Here the question is which of 12 crystals of space group P-3m1 reaches a Young's modulus of 52.43 GPa, within 10.00 GPa. The candidates are calculated with PET-OMat-S in UPET, one at a time.

For each candidate, the volume per atom is known from earlier calculations:

| candidate | volume per atom (Å³) |
|---|---|
| ZnNiSn2 | 19.72 |
| Nb4AlGaC2 | 14.80 |
| AgAuSn2 | 24.12 |
| Ti2CrN3 | 9.32 |
| TaV5Si2C4 | 11.04 |
| MnCo2RuGe2 | 12.67 |
| MnCo6 | 10.66 |
| Ni7RuSi4 | 11.23 |
| CaMg2P2 | 21.78 |
| YNbBe2Si2 | 14.98 |
| ScAl2FeO6 | 10.34 |
| MnFe2 | 11.16 |

For crystals of space group P-3m1, a larger volume per atom has mostly gone together with a lower Young's modulus in earlier results. We use this to decide which candidate to try.

The search starts with YNbBe2Si2, which gives 255.06 GPa. This is above the target. A larger volume per atom should help. AgAuSn2 has a volume per atom of 24.12 Å³, and its result is 39.01 GPa. Joining the last two results with a straight line points to a volume per atom near 23.55 Å³. The closest remaining candidate is CaMg2P2, at 21.78 Å³, which yields 97.86 GPa. After three runs, it is worth taking stock. The rule behind the search, together with the values computed so far, places the wanted volume per atom between 21.78 Å³ and 24.12 Å³. None of the candidates left to try has a value in that interval, so the search stops at this point. Of the crystals computed, AgAuSn2 came closest, at 39.01 GPa.